GaInAsP (R3m): setting the strain normal to the plane by changing the biaxial strain in the (0001) plane

The target is a strain normal to the plane of 1.03 % for GaInAsP (R3m), with a tolerance of 0.10 %. The biaxial strain in the (0001) plane is varied, and each setting is calculated with GFN1-xTB in tblite. Only the values -1.5, -0.75, +0.75 and +1.5 % can be sampled in the calculations.

The search begins at -0.75 %, which gives 0.52 %. The value is too low at this point. We moved to -1.5 %, since a crystal that is stretched in a plane usually gets thinner across it. The new value is 1.05 %. This result lies close enough to the target of 1.03 %. The search stops after two runs. The runs, interpolated, place an exact 1.03 % at about -1.472 %.